**Candidates among crystals that contain antimony for a required density of states near the Fermi level**

For 9 crystals that contain antimony, the density of states near the Fermi level is computed one by one with PBE using ABINIT 10.8.3, until a value of 0.139 states/eV per atom within 0.009 states/eV per atom is found. The geometries used here had been relaxed with PBEsol. The mean atomic mass of each candidate is already known and is listed below.

| candidate | mean atomic mass (u) |
|---|---|
| GeSn2Sb (Cm) | 108 |
| InBSbAs (P3m1) | 81 |
| GaBSbAs (P3m1) | 69 |
| AlGaSbN (P3m1) | 58 |
| AuSbTe2 (R3m) | 143 |
| Cd2SbCl (P3m1) | 96 |
| Sb2CS (P6_3/mmc) | 72 |
| Mg3Sb2P4 (P-43m) | 49 |
| AlBSbN (R3m) | 43 |

The choice is guided by earlier results for crystals that contain antimony, in which the density of states near the Fermi level is mostly higher where the mean atomic mass is higher.

The first candidate is Mg3Sb2P4, and its density of states near the Fermi level comes out as 0.221 states/eV per atom. Too high a value calls for a lower mean atomic mass, and AlBSbN, with 43 u, is calculated next, yielding 0.141 states/eV per atom. This crystal is accordingly taken as the one that was looked for, and no further crystals are examined.